Finding a suitable band gap among films with (010) faces

Among 14 films with (010) faces, we look for one with a band gap of 2.2 eV, within 0.1 eV. The band gap is calculated with PBEsol using Quantum ESPRESSO, for one candidate after another.

We begin with what is already known. Earlier calculations provide the mean nearest-neighbour distance for every candidate, and these values are collected here.

| candidate | crystal structure | film | mean nearest-neighbour distance (Å) |
|---|---|---|---|
| SiGeO4(010) | Pc | 10.2 Å | 1.650 |
| NiSi(010) | Pmmn | 11.4 Å | 2.306 |
| TaNbN2(010) | Pmm2 | 4.4 Å | 2.098 |
| ZrNb3(010) | Cmmm | 9.6 Å | 2.809 |
| AlGaBP3(010) | Imm2 | 5.4 Å | 2.164 |
| PdPtGe2(010) | P2_1/m | 7.3 Å | 2.461 |
| Li2AlGaO4(010) | C2/m | 7.1 Å | 1.896 |
| TiIrO4(010) | P2_1/c | 9.7 Å | 1.899 |
| TiPdSi2(010) | Pmc2_1 | 4.8 Å | 2.412 |
| ZrHfO4(010) | Pc | 5.0 Å | 1.999 |
| MgGeN2(010) | Pna2_1 | 9.9 Å | 1.879 |
| SnS(010) | Pnma | 8.0 Å | 2.563 |
| ZnCd3Se4(010) | Cm | 10.5 Å | 2.513 |
| ZrTiPb2O6(010) | Amm2 | 12.0 Å | 2.029 |

In earlier results for films with (010) faces, the mean nearest-neighbour distance and the band gap have mostly moved in opposite directions, so that a larger mean nearest-neighbour distance usually means a smaller band gap. We follow this pattern when choosing the next candidate.

First we calculate ZnCd3Se4(010) and obtain 1.5 eV.

That is too low, so the next candidate should have a smaller mean nearest-neighbour distance: NiSi(010), at 2.306 Å. It gives 0.0 eV.

The rule of thumb does not hold for NiSi(010), whose result lies further from the target. Clearly more than the mean nearest-neighbour distance counts here, and we continue. As the value falls short of the target, a crystal with a smaller mean nearest-neighbour distance is chosen next. This is MgGeN2(010), at 1.879 Å, and the result is 2.2 eV.

That is close enough to 2.2 eV, and the search ends with this crystal.